# Biaxial strain in the (0001) plane as a handle on the volume per atom of Si2Ge5C (P3m1)

For Si2Ge5C (P3m1), the task is to tune the biaxial strain in the (0001) plane until the volume per atom is 19.16 Å³ to within 0.03 Å³. The calculations were done with LDA in GPAW. Keep in mind that runs are only possible at -1, -0.5, 0, +0.5 and +1 %, so the answer has to be one of those settings.

At 0 %, the first calculation comes out at 18.87 Å³. The value so far is too low. Since stretching a crystal usually gives it more volume, the next setting to try is +1 %, which gave 19.17 Å³. So the answer is +1 %, where the value comes out at 19.17 Å³ (19.16 Å³ wanted), after two runs. For exactly 19.16 Å³, interpolation between runs gives a setting of about +0.967 %.